**Selecting from films with (0001) faces by surface energy**

Goal: a surface energy of 1.7 J/m² (tolerance 0.1 J/m²) among 12 films with (0001) faces. Method: r2SCAN in VASP 6.6.1, one candidate per run. From earlier calculations I already have the mean nearest-neighbour distance for every candidate, as shown in the following table.

```
candidate     crystal structure    film  mean nearest-neighbour distance (Å)
Cu3Sn(0001)            P6_3/mmc   4.3 Å                                 2.59
Zr3Al(0001)            P6_3/mmc   5.0 Å                                 2.93
Ge3N4(0001)              P6_3/m   7.7 Å                                 1.79
In(0001)                    hcp  13.2 Å                                 3.27
Ti3N2(0001)                R-3c   4.8 Å                                 1.94
Ti3Sn(0001)            P6_3/mmc   7.0 Å                                 2.87
Ti(0001)                    hcp  20.9 Å                                 2.81
MgSiO3(0001)                R-3   9.1 Å                                 1.80
Ag(0001)                   R-3m   4.7 Å                                 2.88
TiNi3(0001)            P6_3/mmc  10.3 Å                                 2.46
AgAu2(0001)           CdI2 type  14.1 Å                                 2.89
Na3Sb(0001)            P6_3/mmc  14.3 Å                                 3.09
```

Earlier results for films with (0001) faces show that those with a larger mean nearest-neighbour distance mostly have a lower surface energy. I use this to guide the choice.

1. I began with Ti(0001), whose surface energy I calculated as 2.2 J/m².
2. The result is above the target. Next came Na3Sb(0001), with a larger mean nearest-neighbour distance of 3.09 Å, which gave 0.3 J/m².
3. Linear estimate: mean nearest-neighbour distance of about 2.88 Å. Nearest remaining candidate: Ag(0001), 2.88 Å. Result: 0.9 J/m².
4. Since the value falls short of the target, I took Ti3Sn(0001), whose mean nearest-neighbour distance is smaller at 2.87 Å. The result was 1.8 J/m².

That matches the target of 1.7 J/m² within the tolerance, so this is the crystal I was after.